## Which of the crystals of three elements has the wanted effective hole mass

The question is which of 8 crystals of three elements has an effective hole mass of 0.4 mₑ, within 0.1 mₑ. The effective hole mass is calculated for one candidate at a time with revPBE in SIESTA 5.4.2. Before these calculations, all structures were relaxed with r2SCAN.

Earlier calculations already give the band gap for every candidate. These values are collected in the following table.

| candidate | structure | band gap (eV) |
|---|---|---|
| Si3GeO8 | C2 | 5.0 |
| HfTiS4 | Pc | 0.4 |
| SiGeO4 | C222_1 | 4.6 |
| SiGe3O8 | C2 | 4.0 |
| ZrHf3O8 | P2/m | 3.7 |
| ScAuC | P6_3mc | 0.4 |
| Si5Ge7P16 | P1 | 0.4 |
| ScInO3 | R32 | 3.0 |

The choice is guided by earlier results for crystals of three elements. In these, crystals with a larger band gap mostly also have a larger effective hole mass.

First candidate: SiGeO4, with an effective hole mass of 2.6 mₑ. That is too high, so the next candidate should have a smaller band gap: HfTiS4, with 0.4 eV. It gives 0.4 mₑ. With this, the crystal that meets the target of 0.4 mₑ is found, and the search ends.